# Searching gallium-doped crystals for a target maximum gap near the Fermi level

The question here is which of the 12 gallium-doped crystals comes to a maximum gap near the Fermi level of 0.9 eV, to within 0.1 eV. Calculations are done one candidate at a time, with HSE06 in the unnamed code. The table below lists the distance to the site's neighbours of each candidate, taken from earlier calculations.

| candidate | crystal structure | defect | mean distance to neighbours (Å) |
|---|---|---|---|
| Sr4SnO6 | R-3c | Ga-doped, cell of 44 atoms | 2.035 |
| Ca2Sn3O8 | C2/m | Ga-doped, cell of 26 atoms | 1.993 |
| Al3InBAs5 | R3m | Ga-doped, cell of 40 atoms | 2.419 |
| InAg2BSe4 | I-4 | Ga-doped, cell of 32 atoms | 2.449 |
| Mg2SiO4 | P-3m1 | Ga-doped, cell of 42 atoms | 1.841 |
| ScZn3AlO6 | R3m | Ga-doped, cell of 44 atoms | 1.884 |
| ZnAg2SiTe4 | I-4 | Ga-doped, cell of 40 atoms | 2.627 |
| Mg2InSbN4 | Pmn2_1 | Ga-doped, cell of 64 atoms | 1.981 |
| In2S3 | R-3c | Ga-doped, cell of 30 atoms | 2.508 |
| CdSiSnO5 | C2/c | Ga-doped, cell of 32 atoms | 1.829 |
| MgHg3Te4 | I-42m | Ga-doped, cell of 32 atoms | 2.716 |
| CdSnP2 | I-42d | Ga-doped, cell of 32 atoms | 2.411 |

Earlier work on gallium-doped crystals suggests that their distances to the site's neighbours and maximum gaps near the Fermi level mostly move in opposite directions, a larger distance to the site's neighbours going with a smaller maximum gap near the Fermi level. That guided the selection here.

Ga-doped Mg2InSbN4 is calculated first and gives 2.1 eV. To bring the value down, a candidate with a larger distance to the site's neighbours is needed. Ga-doped CdSnP2, whose distance to the site's neighbours is 2.411 Å, gives 0.9 eV. That matches 0.9 eV closely enough, so the search stops after two runs.